The target is a band gap of 3.409 eV ± 0.100 eV. Among 15 crystals of space group C2/m that contain sulfur, candidates are calculated one by one using HSE06 (unnamed code). For guidance, the already known mean atomic mass of the candidates is tabulated below.

| candidate | mean atomic mass (u) |
|---|---|
| AlGa2Cu3S6 | 45.8 |
| Sc2S3 | 37.2 |
| YS2 | 51.0 |
| Pb5SeS4 | 124.3 |
| Pb7Se2S5 | 126.3 |
| Cd5PbS6 | 80.1 |
| In2S3 | 65.2 |
| BaW2S6 | 77.5 |
| GaWS4 | 63.6 |
| Sn5PbS6 | 82.8 |
| Mg5SeS4 | 32.9 |
| CdPbS2 | 95.9 |
| CdPb5S6 | 111.7 |
| Ba5SeS4 | 89.4 |
| Al2GaCu3S6 | 42.2 |

Candidates are ordered using a trend found earlier for crystals of space group C2/m that contain sulfur, in which a higher mean atomic mass mostly goes with a smaller band gap.

Starting with Sc2S3, the band gap is 2.074 eV.

The last value lies below the target. Moving to a lower mean atomic mass, Mg5SeS4 (32.9 u) is calculated, and 3.366 eV is obtained.

The crystal therefore matches the target of 3.409 eV within tolerance, after two runs.